For 10 crystals of space group R3m, the question is which one has a Debye temperature of 875 K, give or take 10 K. The Debye temperature of each candidate is calculated in turn with PET-OMat-S in UPET. Below, each candidate is shown with its mean atomic mass, which is available in advance.

| candidate | mean atomic mass (u) |
|---|---|
| Hf2GeSn | 137.1 |
| Ga5Sb2P3 | 68.5 |
| CoCuPt2 | 128.2 |
| ZnIn3Pt2 | 133.3 |
| Ni4PdPt2 | 104.5 |
| Mg2Cd2TeSe3 | 79.7 |
| ScAl2In2N5 | 39.9 |
| LuFeNiO4 | 50.5 |
| Si4SnC5 | 29.1 |
| Al8SbAs2P5 | 40.1 |

Among crystals of space group R3m, a higher mean atomic mass has mostly gone with a lower Debye temperature in earlier results, and the search uses this as a guide. For Mg2Cd2TeSe3, the first candidate, the result is 195 K. Too low. The search turns to Si4SnC5, whose mean atomic mass of 29.1 u is lower, and finds 878 K. This is the crystal that was looked for, so the search ends here.